Among 11 crystals of space group P31m that contain phosphorus, one with a minimum direct gap of 0.28 eV (tolerance 0.06 eV) is sought. Each candidate is calculated in turn at the PBE level in VASP 6.6.1.

For all candidates the mean atomic mass is available in advance:

| candidate | mean atomic mass (u) |
|---|---|
| B6P5N | 19 |
| Al5GaP6 | 33 |
| Al3Ga3Sb3As2P | 70 |
| Al2GaB3P3N3 | 24 |
| Ca3Zn6BiAs3P2 | 67 |
| Al6As3P2N | 39 |
| Al6As5P | 47 |
| GaB5P6 | 26 |
| Al6Sb3As2P | 59 |
| Al3Ga2InP6 | 43 |
| Ga5InAs3P3 | 65 |

In earlier results for crystals of space group P31m that contain phosphorus, mean atomic mass and minimum direct gap mostly change in opposite directions. Candidates are chosen accordingly. The first candidate is GaB5P6. Its minimum direct gap comes out as 1.15 eV. The result exceeds the target. The next candidate has a higher mean atomic mass: Al6As5P (47 u), which gives 1.77 eV. With Al6As5P the deviation increased, against the expected trend. The mean atomic mass alone does not account for the result, so further runs follow. Since the value is above the target, Al3Ga3Sb3As2P is chosen next for its higher mean atomic mass of 70 u. It yields 0.17 eV. The linear estimate is a mean atomic mass of about 68 u. Among the candidates not yet calculated, Ca3Zn6BiAs3P2 is closest with 67 u. It gives 0.32 eV. With this result the target of 0.28 eV is met. This is the crystal sought.